### Choosing the biaxial strain in its plane for a wanted mean nearest-neighbour distance of MoS2 (single layer)

Which biaxial strain in its plane brings the mean nearest-neighbour distance of MoS2 (single layer) to 2.3884 Å, within 0.0010 Å? PBEsol calculations in GPAW give the answer. Runs are possible only at -1.6, -0.8, 0, +0.8 and +1.6 %.

A first run at 0 % yields 2.3914 Å. Because stretching a crystal usually moves its atoms apart, a value that is too high points to −0.8 % as the next setting. It gives 2.3862 Å. No setting meets the target 2.3884 Å. The neighbouring settings −0.8 % and 0 % bracket it without either result falling within tolerance, and −0.8 % comes closest with 2.3862 Å. Linear interpolation between them puts the target near −0.46 %.